Using r2SCAN in VASP, I looked for the biaxial strain in the (001) plane at which the volume per atom of CdCuAgSiTe4 (I-4) equals 29.83 Å³ to within 0.02 Å³. The settings available to me were limited to -0.8, 0, +0.8 and +1.6 %.

At +1.6 %, the result is 29.98 Å³. So far the value was too high. It is well established that stretching a crystal usually gives it more volume, so the next setting to try was +0.8 %, and it gave 29.84 Å³. This is within the tolerance, so the search is over.